For BaAl4 (I4/mmm), the biaxial strain in the (001) plane is sought at which the density of states near the Fermi level equals 0.278 states/eV per atom within 0.004 states/eV per atom. All runs use RPBE in Quantum ESPRESSO. The data cover the settings 0, +1.5, +3 and +4.5 % and no others.

A first calculation at 0 % returns 0.266 states/eV per atom. Too low a value at the very first setting, which lies at one end of the range, leaves settings on one side only. Of these, +3 % is tried next and gives 0.316 states/eV per atom. The runs at 0 % and +3 % enclose the target. The next one, at +1.5 %, returns 0.280 states/eV per atom. With that, the result lies within the tolerance, and the search stops after three runs.